### Which of the films with (010) faces that contain silicon has the wanted work function

There are 11 films with (010) faces that contain silicon to choose from. The aim is a work function of 4.39 eV, within 0.05 eV. Candidates are calculated one after the other with PBEsol in VASP.

Each candidate's mean nearest-neighbour distance is available from earlier calculations. These values appear in the table that follows.

| candidate | crystal structure | film | mean nearest-neighbour distance (Å) |
|---|---|---|---|
| CoNiSiGe(010) | P2_1/m | 6.5 Å | 2.2409 |
| HfPtSi2(010) | Pmc2_1 | 13.6 Å | 2.5253 |
| Co2Ni3Si5(010) | – | 8 Å, Co at the surface | 2.2850 |
| HfTiSiGe(010) | P2_1/m | 7.4 Å | 2.5310 |
| ZrTiSi4(010) | Amm2 | 3.6 Å | 2.4369 |
| TiTaSi2(010) | – | 8 Å, Ta at the surface | 2.6232 |
| Ni2SiGe(010) | P2_1/m | 5.1 Å | 2.2607 |
| TiSi2(010) | Fddd | 12.3 Å | 2.5038 |
| W3Si4Ge2(010) | Fmm2 | 6.9 Å | 2.5417 |
| HfPtSi(010) | Pnma | 7.7 Å | 2.5059 |
| Al2WMoSi2(010) | – | 8 Å, Al at the surface | 2.5873 |

Among films with (010) faces that contain silicon, a larger mean nearest-neighbour distance mostly goes with a smaller work function. We use this to guide the search.

The search starts with HfPtSi2(010), which gives 3.45 eV. The value is too low. A smaller mean nearest-neighbour distance is called for, so Co2Ni3Si5(010) comes next (2.2850 Å). The result is 4.96 eV. Too high. We move to a larger mean nearest-neighbour distance and select ZrTiSi4(010), with 2.4369 Å. There the value is 4.37 eV. The result matches the target of 4.39 eV. This crystal is the one sought.